At what pressure does BaMoO3 (cubic perovskite) have a density of 7.0 g/cm³, within 0.1 g/cm³? Calculations with PBE in the unnamed plane-wave code answer this. Of all possible settings, only 0, 5, 10, 15 and 20 GPa are covered by calculations.

Starting at 15 GPa yields 7.5 g/cm³. At this point the value is too high. From physics, pressure raises the density, so 10 GPa comes next, with a result of 7.3 g/cm³.

Moving further in the same direction, to 0 GPa, gives 7.0 g/cm³. The search is complete after three runs, since the result lies within the tolerance.